## The biaxial strain in the (11-20) plane required for a chosen band gap in GaInO3 (R3c)

We wish to determine the biaxial strain in the (11-20) plane for which GaInO3 (R3c) has a band gap of 1.18 eV, allowing a tolerance of 0.02 eV. Each trial is a calculation with PBE, carried out in VASP 6.6.1. Only the settings -3, -1.5, 0, +1.5 and +3 % may be used for runs. Intermediate values are not accessible.

A first calculation at +1.5 % gives a value of 1.31 eV. This is too high. With a single run the direction is not yet known, so a second run is made at +3 %. It gives 1.17 eV. This agrees with the target within the tolerance, and the search concludes. For reference, interpolation between the runs gives about +2.89 % as the setting for exactly 1.18 eV.